**YNbO4 (P2/c): which biaxial strain in the (010) plane gave the mean nearest-neighbour distance we were after**

We used VASP with PBEsol to work out which biaxial strain in the (010) plane gave YNbO4 (P2/c) a mean nearest-neighbour distance of 1.971 Å, allowing 0.001 Å either way. Only the settings -2, -1, 0, +1 and +2 % are admissible for the calculations.

We opened with a run at 0 %. It returned 1.967 Å. At this point the value was too low. We knew that stretching a crystal usually moves its atoms apart, so we moved to +2 %, which gave 1.977 Å. Joining the last two results with a straight line pointed to about +0.8 % for the target. The run at +1 %, the nearest available setting, gave 1.974 Å. No available setting gave a result within the tolerance of the target. The two neighbours 0 % and +1 % straddled 1.971 Å, and +1 % was the closer of them, with 1.974 Å. A straight line through both results crossed the target near +0.6 %.